Among 16 crystals of space group Cmcm that contain oxygen, the one with a mean nearest-neighbour distance of 2.23 Å, within 0.03 Å, was sought. The mean nearest-neighbour distance was calculated for one candidate at a time with MACE-MPA-0 in MACE. The candidates are listed below together with their known mean atomic mass.

| candidate | mean atomic mass (u) |
|---|---|
| SrLaCuO4 | 50.6 |
| Na2TeO4 | 33.9 |
| Ca4SbPO | 47.0 |
| Y2HfO5 | 54.5 |
| Li2SeO4 | 22.4 |
| SrZnO2 | 46.2 |
| KAuO2 | 67.0 |
| LiTaO3 | 47.2 |
| CdAgPO4 | 45.0 |
| Li4SnO4 | 23.4 |
| BaCaZr2O6 | 45.6 |
| Li2TeO4 | 29.4 |
| MgZr2O5 | 35.8 |
| BaNiO2 | 57.0 |
| SnSbClO2 | 61.6 |
| Li2SO4 | 15.7 |

Earlier results for crystals of space group Cmcm that contain oxygen show that those with a higher mean atomic mass mostly have a larger mean nearest-neighbour distance. This relation was used to guide the choice of candidates.

The search was begun with CdAgPO4, for which 1.78 Å was obtained. This result is too low, so a candidate with a higher mean atomic mass was taken next: KAuO2, with a mean atomic mass of 67.0 u. It gave 2.22 Å. Since the result corresponds to the target of 2.23 Å, this crystal was taken as the one sought.